Calculations with VASP 6.6.1 at the PBE level were carried out candidate by candidate to find which of 11 crystals of space group Pm that contain germanium has a volume per atom of 13.15 Å³ within 0.09 Å³.

The table below gives the known mean atomic mass for all candidates.

```json
[
  {"candidate": "Co2Ni2SiGe3", "mean atomic mass (u)": 60.15},
  {"candidate": "Ni6Pt2Si7Ge", "mean atomic mass (u)": 63.22},
  {"candidate": "Mo2SiGe3", "mean atomic mass (u)": 72.98},
  {"candidate": "Si4GeSn2C5", "mean atomic mass (u)": 40.20},
  {"candidate": "HfSiGeN4", "mean atomic mass (u)": 47.89},
  {"candidate": "ZrSiGe3SnN8", "mean atomic mass (u)": 40.57},
  {"candidate": "Ni4Pt4Si7Ge", "mean atomic mass (u)": 80.27},
  {"candidate": "Co2AuPdGe4", "mean atomic mass (u)": 88.97},
  {"candidate": "Pt8Si3Ge", "mean atomic mass (u)": 143.13},
  {"candidate": "Co2Pt2Si3Ge", "mean atomic mass (u)": 83.11},
  {"candidate": "Pt3IrSi3Ge", "mean atomic mass (u)": 116.79}
]
```

For crystals of space group Pm that contain germanium, earlier results indicate that the volume per atom is mostly larger where the mean atomic mass is higher. We use this to guide the choice. Calculated first, Co2Pt2Si3Ge has a volume per atom of 13.87 Å³. Being too high, this led us to a candidate with a lower mean atomic mass, namely Co2Ni2SiGe3 (60.15 u), for which the calculation gives 13.10 Å³. This matches the target of 13.15 Å³ within the tolerance, so this crystal is the one in question.